Which of 11 crystals that contain zinc has a minimum direct gap of 1.911 eV, within 0.070 eV? The minimum direct gap is calculated with PBEsol+U in VASP, one candidate at a time. All crystal structures had first been relaxed with PBE.

Already available for all candidates is the mean atomic mass:

```
candidate	mean atomic mass (u)
Zn3Cd2Te3Se2 (R3m)	96.2
Mg2Zn3Te3Se2 (R3m)	78.5
Zn5CdSeS5 (P3m1)	56.5
MgZnCd2O4 (P3m1)	47.3
Zn3Be2Te3Se2 (R3m)	75.5
MgZn3O4 (I-42m)	35.6
MgZnF4 (P-42_1m)	27.6
Zn2GeSnO6 (R3)	41.8
ZnSiN2 (P3m1)	30.4
MgZn3O4 (R-3m)	35.6
ZnAlGaO4 (R3m)	32.3
```

Guide for crystals that contain zinc, from earlier results: a higher mean atomic mass mostly comes with a smaller minimum direct gap.

First: ZnAlGaO4, with a minimum direct gap of 2.274 eV. Above the target. A higher mean atomic mass is tried with MgZn3O4 (I-42m) (35.6 u), which gives 1.862 eV. That matches the target of 1.911 eV, so this is the crystal sought. The search ends after two runs.